AlSb (zinc blende): determination of the biaxial strain in the (001) plane required for a specified mean nearest-neighbour distance

We require the biaxial strain in the (001) plane that brings the mean nearest-neighbour distance of AlSb (zinc blende) to 2.7042 Å (tolerance 0.0007 Å). Runs were made with VASP at the PBE+SOC level. Runs are limited to 0, +0.5, +1 and +1.5 %, and no intermediate settings are available.

The first run, at 0 %, gives 2.6992 Å. With the current result too low, the search moves to +1 %, because stretching a crystal usually moves its atoms apart. The new value is 2.7088 Å. On a linear estimate the target lies at roughly +0.52 %, so the next run was at +0.5 %. It gives 2.7040 Å. That lies within tolerance, and no further runs are needed.